The task: find the pressure at which Mg2TiGeO6 (R3) has an effective electron mass of 1.772 mₑ, within 0.010 mₑ. We calculate with r2SCAN in VASP. Here the calculation accepts only a few settings, namely 0, 5, 10, 15 and 20 GPa.

The first run, at 0 GPa, gives 1.582 mₑ. Our first choice is the setting at one end of the range, and the result is too low. Only one side is left to search. We continue with 10 GPa, which gives 1.714 mₑ.

We fit a straight line to the last two runs and read off about 14.4 GPa. The run at 15 GPa, nearest to that, gives 1.777 mₑ. This result meets the target within the tolerance, and the search ends.

The table below lists every run described above, in the order in which we made them.

```json
[
  {"pressure (GPa)": 0, "electron mass (mₑ)": 1.582},
  {"pressure (GPa)": 10, "electron mass (mₑ)": 1.714},
  {"pressure (GPa)": 15, "electron mass (mₑ)": 1.777}
]
```